Search over biaxial strain in the (0001) plane for a target density of Hf3Al3C5 (P6_3/mmc)

For Hf3Al3C5 (P6_3/mmc), the biaxial strain in the (0001) plane is varied until the density is within 0.03 g/cm³ of 8.96 g/cm³. All runs use PBEsol in the unnamed plane-wave code. The permitted settings are -2, -1, 0, +1 and +2 %. No other values can be requested.

A first calculation at 0 % gives 8.70 g/cm³. The current value is too low. Since stretching a crystal usually lowers its density, the next setting is -2 %, which gives 8.97 g/cm³. The result matches 8.96 g/cm³ within the tolerance. The search ends after two runs.